### Search over shear strain between [001] and [110] for a target minimum direct gap of MgO (rock salt)

Calculations with r2SCAN in the unnamed plane-wave code are used to find the shear strain between [001] and [110] at which the minimum direct gap of MgO (rock salt) comes to 5.489 eV, within 0.010 eV. For this question, results can be obtained at 0, +1.5, +3 and +4.5 % only.

A first run was made at 0 %, giving 5.684 eV. As the value from the first run, made at the edge of the available settings, was too high, only settings on one side are left to be considered. The run with +3 % gives 5.560 eV.

According to a straight line through the last two points, the target lies at about +4.7 %. A run at the nearest setting, +4.5 %, yielded 5.491 eV. The search was completed after three runs: +4.5 % gives 5.491 eV, which meets the target.